## Finding the biaxial strain in the (001) plane at which InNi2Sn (Heusler) has a given strain normal to the plane

The task is to find the biaxial strain in the (001) plane at which InNi2Sn (Heusler) has a strain normal to the plane of 1.3 %. A deviation of 0.3 % is allowed. Each run is a calculation with PBE, done in Quantum ESPRESSO. Only the following settings can be computed: -2, -1, +1 and +2 %.

First, a run at +1 %. This gives -1.3 %. We have a value that is too low. It is known that a crystal that is stretched in a plane usually gets thinner across it. This points to -2 % as the next setting. That run gives 2.9 %.

A linear estimate from the last two runs gives about -0.9 %. The nearest available setting is -1 %. There we get 1.4 %. This is within the tolerance, so the search ends.